### Locating a wanted minimum optical phonon frequency among crystals with the antifluorite structure

This entry identifies which of 10 crystals with the antifluorite structure has a minimum optical phonon frequency of 161.30 cm⁻¹, within 6.00 cm⁻¹. It calculates the minimum optical phonon frequency for one candidate at a time with r2SCAN in VASP. Earlier calculations provide the mean nearest-neighbour distance of every candidate. The table shows these values.

```
candidate,mean nearest-neighbour distance (Å)
In2Si,2.9061
Rb2Te,3.7057
Na2S,2.8097
In2Au,2.8460
In2Cu,2.7269
Ni2Si,2.2790
Pt2Si,2.4684
Rb2Se,3.4867
Mg2Bi,3.0617
Pd2Si,2.4644
```

Earlier results for crystals with the antifluorite structure show that those with a larger mean nearest-neighbour distance mostly have a lower minimum optical phonon frequency. This guides the choice of candidates.

Starting with In2Cu, the search obtains 122.55 cm⁻¹. The value is too low, so Pd2Si, with a smaller mean nearest-neighbour distance of 2.4644 Å, comes next and gives 188.47 cm⁻¹. A linear estimate from the last two results places the target near a mean nearest-neighbour distance of 2.5726 Å. The closest candidate left is Pt2Si, at 2.4684 Å, which yields 162.32 cm⁻¹. This matches the target of 161.30 cm⁻¹, and the search ends after three runs.